What we set out to find was the share of Ge replaced by Al that brought the lattice parameter b of Ge3C (Cm) to 3.670 Å within 0.009 Å, using GFN1-xTB calculations in tblite. Only the settings 0, 3.7, 5.56 and 11.11 % are admissible for the calculations.

The first run, at 0 %, gave 3.769 Å.

That first run, at the outermost setting, gave a value that was too high. Nothing lay past it, so we went the other way to 3.7 %, and the result was 3.724 Å.

Joining the last two results with a straight line pointed to about 8.1 % for the target. The run at 5.56 %, the nearest available setting, gave 3.670 Å.

This result was close enough to the target of 3.670 Å, and the search ended after three runs.